To find the share of S replaced by Se that gives TiS (NiAs type) a distance to the site's neighbours of 2.5573 Å (within 0.0010 Å), I ran the unnamed code with r2SCAN+SOC at several settings. The calculations can only be done at 0, 4.17, 6.25 and 12.5 %, so those are the values to pick from.

The first run, at 4.17 %, gave 2.5493 Å. That was below the target, and one run can't show the direction. A second run at 0 % gave 2.4760 Å. The last step moved away from the target. Next was 12.5 %, in the other direction. That gave 2.5600 Å. 4.17 % and 12.5 % give results on either side of the target. So I went to 6.25 % in between, which gave 2.5539 Å. No setting hits the target. 6.25 % and 12.5 % sit next to each other, and 2.5573 Å falls between their results. Neither is close enough. The best is 12.5 % at 2.5600 Å. Linear interpolation puts the target at about 9.7 %.